Finding the thickness of a film with (11-20) faces that gives Ga2AsN (P3m1) a chosen ionisation energy

This search asks which thickness of a film with (11-20) faces gives Ga2AsN (P3m1) an ionisation energy of 4.71 eV, with a tolerance of 0.03 eV. The answer comes from a series of calculations with PBEsol in VASP 6.6.1. Only 3.6, 5.4, 7.2 and 9 Å are available as settings for the runs, and any answer must be chosen from among them.

The first run is made at 7.2 Å and gives a value of 4.97 eV. This is too high, but from a single run we cannot yet tell which way to go, so we make a second run at 3.6 Å. It gives 5.34 eV. That change moved the value away from the target. We therefore turn around and try 9 Å, which gives 4.70 eV. This is close enough to 4.71 eV to count as a match, so no further runs are needed. In total we made three runs.

The table below lists every run described above, in the order in which we carried them out.

| thickness (Å) | ionisation energy (eV) |
|---|---|
| 7.2 | 4.97 |
| 3.6 | 5.34 |
| 9 | 4.70 |